Here I determine the pressure at which GaAlN2 (R-3m) reaches a density of 6.19 g/cm³, within 0.03 g/cm³, by calculation with LDA in Quantum ESPRESSO. Runs are only possible at 0, 3, 6 and 12 GPa.

My first calculation is at 0 GPa, and the result is 5.98 g/cm³. 3 GPa is the next setting I try, because the value is too low and pressure raises the density. It yields 6.05 g/cm³. Since the last step helped but did not reach the target, I go further, to 12 GPa. The result is 6.24 g/cm³. The target lies between the results at 3 GPa and 12 GPa, so I try 6 GPa, which lies between them. It gives 6.11 g/cm³. Since 6 GPa and 12 GPa are adjacent settings whose results straddle the target of 6.19 g/cm³, and both fall outside the tolerance, no setting succeeds. I report 12 GPa as the closest, with 6.24 g/cm³, and an interpolated estimate of about 9.7 GPa.